Finding the share of Sn replaced by Al that gives TiWSn4 (Fdd2) a chosen volume per atom

This section looks for the share of Sn replaced by Al that gives TiWSn4 (Fdd2) a volume per atom of 20.750 Å³, allowing a tolerance of 0.100 Å³. The calculations were carried out with PBEsol in VASP. For this part of the report, the only settings that could be modelled were 0, 25, 50, 75 and 100 %.

I started at 50 %, which gives 19.544 Å³. The result is too low, and a second point is needed to know which way to go. At 0 % the value is 20.809 Å³. This is close enough to 20.750 Å³ to meet the tolerance, and so the search ended. If the runs are interpolated, a value of exactly 20.750 Å³ would occur at roughly 2.3 %.